Target: a gap between filled and empty levels of 6.857 eV for CO2 (Ima2), tolerance 0.300 eV. Variable: share of O replaced by P. Calculations: LDA in SIESTA. Structural relaxation was done separately, with PBEsol, prior to these calculations. Calculations can be carried out for 0, 4.17, 6.25 and 12.5 % only, and at no other setting.

A first calculation at 6.25 % returns 0.747 eV. The value is too low, and the direction of change is not yet known. A second run at 4.17 % gives 0.999 eV. Continuing in the same direction, the run at 0 % gives 6.939 eV. This satisfies the tolerance, so no further runs are needed. Total: three runs. Interpolating between the runs places the exact value of 6.857 eV near 0.06 %.